Target: a mean nearest-neighbour distance of 2.6023 Å for Nb3SnS8 (single layer), within 0.0060 Å. To get there, the share of S replaced by Se is changed and each run is calculated in VASP 6.6.1 with PBEsol. Runs can be done only at 0, 25, 62.5, 75 and 100 %.

Run 1, at 0 %, yields 2.4727 Å. With the first run at the end of the range and the result too low, the search can only go one way. 62.5 % comes next and gives 2.5204 Å.

Right direction, too short a step. The next run at 75 % gives 2.5602 Å. The last two runs, joined by a straight line, put the target near 88 %. Next is 100 %, the nearest available, with 2.6005 Å. This meets the target of 2.6023 Å. Search ends.